Among 12 crystals of the CsCl type, a crystal with a density of 2.748 g/cm³, within 0.400 g/cm³, was sought by calculating the density of one candidate after another with PBE in the unnamed plane-wave code. The table below gives the known mean atomic mass of every candidate.

\begin{tabular}{lr}
\hline
candidate & mean atomic mass (u) \\
\hline
FeCo & 57.4 \\
YB & 49.9 \\
MoPb & 151.6 \\
CaC & 26.0 \\
CsBe & 71.0 \\
HfMo & 137.2 \\
PbS & 119.6 \\
OsO & 103.1 \\
NbSi & 60.5 \\
EuOs & 171.1 \\
KTi & 43.5 \\
PtGe & 133.9 \\
\hline
\end{tabular}

Among crystals of the CsCl type, a higher mean atomic mass has in earlier results mostly gone with a higher density, which served as a guide in choosing the next candidate. The first candidate is NbSi, whose density comes out as 6.390 g/cm³. This is too high, so a crystal with a lower mean atomic mass is taken next: CaC, with a mean atomic mass of 26.0 u. It gives 2.849 g/cm³. This crystal is therefore the one that was sought, and the search ended there.